### Target minimum direct gap of SiC (R3m): scan over shear strain between [11-20] and [1-100]

The minimum direct gap of SiC (R3m) was to be brought to 2.59 eV, within 0.01 eV, by choice of the shear strain between [11-20] and [1-100]. The runs used PBEsol in VASP 6.6.1. The set of settings was fixed in advance at 0, +2.25, +4.5 and +6.75 %, so runs could be made at these values only.

A first run at +2.25 % gave 2.77 eV. The value was too high. With only one run, the direction was unknown, so a second run followed at 0 %, giving 2.84 eV. A linear estimate from the last two runs put the target at about +8.0 %. The run was made at +6.75 %, the nearest available, and gave 2.59 eV. The result fell within the tolerance, and no further runs were needed.

The table below records every run in the order in which it was carried out.

| strain (%) | minimum direct gap (eV) |
|---|---|
| 2.25 | 2.77 |
| 0 | 2.84 |
| 6.75 | 2.59 |